# A target density among crystals that contain titanium

One of 12 crystals that contain titanium is to be found whose density is 5.59 g/cm³, to within 0.30 g/cm³. PBEsol calculations in VASP treat one candidate at a time. Known beforehand is the mean atomic mass of every candidate:

```
candidate           mean atomic mass (u)
TiGa5Fe2 (I4/mmm)                   63.5
Ti2N (P-31m)                        36.6
TiSnO4 (P6_3mc)                     38.4
Ti3NbGe4 (Pmmm)                     65.9
HfTi2TaO8 (C2/m)                    48.6
La2TiRuO6 (P4/mmm)                  52.3
Zr3TiS8 (P-43m)                     48.2
Ti4MoAs4C (P3m1)                    59.9
Hf2TiTaN4 (I-4m2)                   80.2
HfTi2NbO8 (Imm2)                    41.3
TiNbPb2O6 (Amm2)                    65.1
Hf3Ti2N5 (I4/mmm)                   70.1
```

Guide: among crystals that contain titanium, earlier results link a higher mean atomic mass with a higher density in most cases. HfTi2TaO8 is calculated first and gives 7.17 g/cm³. Too high, so next a crystal with a lower mean atomic mass: TiSnO4, at 38.4 u. It gives 2.40 g/cm³. A straight line through the last two results puts the target at a mean atomic mass of about 45.2 u. Of those left, Zr3TiS8 (48.2 u) is nearest and gives 4.10 g/cm³. All three runs are done, and none gives the wanted crystal. By the search rule and the results, its mean atomic mass should be between 48.2 u and 48.6 u, but no untried candidate falls there. The closest result was 4.10 g/cm³, for Zr3TiS8.